The search concerns HfNb3N4 (Pmm2) and asks which biaxial strain in the (010) plane brings its in-plane stress to 3.72 GPa, within 0.90 GPa. The answer is obtained from PET-MAD-S 1.6 calculations in UPET. Calculations are available only at -1.5, -0.75, +0.75 and +1.5 %.

The search begins at +1.5 %, where the result is 8.62 GPa.

More stretching needs more tensile stress, as is known. As the value so far is too high, the search continues with +0.75 %, which produces 4.29 GPa. The result meets the target of 3.72 GPa within the tolerance, so the search stops after two runs.